### Finding a crystal with a given ionisation energy among films that contain selenium

The search covers 14 films that contain selenium. Sought: an ionisation energy of 5.587 eV within 0.060 eV, calculated with HSE06@PBE in GPAW, one candidate per run. Before these calculations, each structure was relaxed with PBE. Candidates and their band gap from prior calculations:

```
candidate          crystal structure    film  band gap (eV)
ZnCd2SeS2(010)                  Imm2   8.3 Å            2.3
Cd3Te2Se(010)                   Imm2  13.8 Å            1.7
Ca2Zn2SeS3(11-20)               P3m1   4.2 Å            3.7
NaBiSeS(11-20)                   R3m   4.1 Å            2.9
ZnCd3Se2S2(010)                   Cm  10.4 Å            2.3
ZnCdSeS(11-20)                   R3m   6.1 Å            2.7
ZnCdTeSe(11-20)                  R3m   4.4 Å            2.8
HgSe(10-10)                   P3_221   8.7 Å            1.8
Ge2SnTeSe2(11-20)               P3m1   6.2 Å            1.0
Pb6SeS5(10-10)                 P-3m1   7.4 Å            1.5
ZnCd3Te2Se2(010)                  Cm   6.6 Å            2.2
MgCd2SeS2(11-20)                P3m1   8.4 Å            2.8
NaBiSe2(001)                   Fd-3m   6.0 Å            2.3
NaSbSeS(11-20)                   R3m  10.2 Å            1.6
```

Guide for the search: in films that contain selenium, earlier results pair a larger band gap mostly with a higher ionisation energy. Run 1: ZnCd3Te2Se2(010). Result 5.943 eV. A smaller band gap should lower the result. Candidate Cd3Te2Se(010) (1.7 eV) gives 5.780 eV. A straight line through the last two results puts the target at a band gap of about 1.1 eV. Nearest among those left: Ge2SnTeSe2(11-20) (1.0 eV), giving 5.087 eV. From a linear estimate the target lies at a band gap of about 1.5 eV. Pb6SeS5(10-10), with 1.5 eV, comes nearest of those left and gives 5.551 eV. The target was 5.587 eV, and this crystal meets it. Search stopped after four runs.